Finding the biaxial strain in its plane that gives WS2 (single layer) a target film height

The goal is a film height of 3.16 Å, within 0.01 Å, for WS2 (single layer), and the setting we vary is the biaxial strain in its plane. All runs use PET-OMAD-S in UPET. Only the settings -1.5, 0, +1.5 and +3 % are available for runs, so the search is limited to these.

Starting from 0 %, the result is 3.13 Å. That is below the target. To see which way the value moves, we also ran at +3 % and obtained 3.07 Å.

A linear estimate based on the last two runs suggests about -1.5 %, so the next run is at -1.5 %, which comes out at 3.16 Å. This lies within the tolerance of the target, so the search ends here, after three runs.